The aim was to find the biaxial strain in the (001) plane at which the strain normal to the plane of MnAu2 (I4/mmm) reached −3.5 %, within 0.4 %. This was determined by calculations with PBEsol in GPAW 26.7.0. At no setting other than -3, -1.5, +1.5 and +3 % was a run possible.

The search began at −1.5 %, where the calculation gave 2.1 %. The value so far was too high. Since a crystal that is stretched in a plane usually gets thinner across it, the next run used +3 %, which gave −3.2 %. This lay within the tolerance, and no further settings were tried.